Finding the strain along [001] under uniaxial stress that gives TiSi2 (Fddd) its target mean nearest-neighbour distance

This search fixes the strain along [001] under uniaxial stress for which TiSi2 (Fddd) reaches a mean nearest-neighbour distance of 2.5176 Å, give or take 0.0010 Å. Calculations: PBE, VASP. The setup allows runs at -1.5, -1, -0.5 and 0 % and at no other settings.

We begin with 0 %, which yields 2.5411 Å. The current value is too high. Because stretching a crystal usually moves its atoms apart, the search continues with -1 % and gets 2.5253 Å. Drawing a straight line through the last two points puts the target near -1.49 %. At -1.5 %, the nearest option, we obtain 2.5175 Å. This meets the target of 2.5176 Å, so no further runs are needed.